At which share of Ti replaced by Hf does the lattice parameter c of Ti3VO8 (C222) come to 5.50 Å, within 0.02 Å? We answer this with PET-OMat-S calculations in UPET. Runs are possible only at 0, 33.3, 66.7 and 100 %.

Run 1 at 33.3 % gives 5.45 Å.

The value is too low, but a single run cannot tell which way to move. At 66.7 % we get 5.53 Å.

Neither 33.3 % nor 66.7 %, adjacent among the available settings, comes within tolerance of the target, although 5.50 Å lies between their results. The nearer one is 66.7 % (5.53 Å). Interpolating linearly, the target would be reached at about 54 %.